Ionisation energy across films with (11-20) faces: search for a target value

Among 10 films with (11-20) faces, we look for an ionisation energy of 5.362 eV, to within 0.100 eV, running PBE+D3(BJ) in SIESTA for one candidate after another. All crystal structures had been relaxed with r2SCAN before these calculations.

Each candidate's band gap, known from earlier calculations, is shown in the table.

| candidate | crystal structure | film | band gap (eV) |
|---|---|---|---|
| Al2AsP(11-20) | R3m | 7.9 Å | 1.31 |
| CaClF(11-20) | P6_3/mmc | 7.9 Å | 5.62 |
| CaSb2O6(11-20) | P-31m | 5.3 Å | 2.34 |
| CaAgAs(11-20) | P6_3/mmc | 8.8 Å | 0.37 |
| MgZnSe2(11-20) | P3m1 | 8.3 Å | 2.68 |
| In3AsP2(11-20) | P3m1 | 6.4 Å | 0.66 |
| NaBiS2(11-20) | R-3m | 4.1 Å | 2.30 |
| CsCd4P3(11-20) | R-3m | 6.5 Å | 0.35 |
| GaAlAs2(11-20) | R3m | 6.1 Å | 0.36 |
| InB3Sb2P2(11-20) | R3m | 7.4 Å | 0.63 |

Guiding the choice is a trend from earlier results for films with (11-20) faces: those with a larger band gap mostly have a higher ionisation energy.

With InB3Sb2P2(11-20) as the starting point, the result is 4.881 eV. Too low. Turning to a larger band gap, the next candidate is Al2AsP(11-20) (1.31 eV), which gives 5.374 eV. This is the crystal that was looked for. It meets 5.362 eV, and the search needed two runs.